## Matching a target maximum zone-centre phonon frequency without LO shift within crystals of two elements

To find a crystal among 9 crystals of two elements with a maximum zone-centre phonon frequency without LO shift of 98.6 cm⁻¹ to within 10.0 cm⁻¹, sequential SevenNet-0 calculations were carried out in SevenNet 0.13.0. The mean nearest-neighbour distance of each candidate, known from earlier calculations, is listed below.

```
candidate    structure  mean nearest-neighbour distance (Å)
Ti2V             P-6m2                                 2.64
CoRu11            Pmm2                                 2.57
MnFe6             C2/m                                 2.42
Si7C3             Imm2                                 1.99
InP          rock salt                                 2.77
InN          rock salt                                 2.36
PdGe         CsCl type                                 2.75
Co2W       cubic Laves                                 2.48
GaP        zinc blende                                 2.38
```

Previous results on crystals of two elements showed the mean nearest-neighbour distance and the maximum zone-centre phonon frequency without LO shift mostly moving in opposite directions, those with a larger mean nearest-neighbour distance having a lower maximum zone-centre phonon frequency without LO shift. This guided the search.

For InN, calculated first, the maximum zone-centre phonon frequency without LO shift came out as 267.3 cm⁻¹.

To lower the result, we selected CoRu11, whose mean nearest-neighbour distance of 2.57 Å was larger, and obtained 248.9 cm⁻¹.

Since the value exceeded the target, the next candidate was chosen with a larger mean nearest-neighbour distance. The calculation for InP (2.77 Å) yielded 97.7 cm⁻¹.

The result met the target of 98.6 cm⁻¹ within the tolerance, and this crystal was taken as the one sought.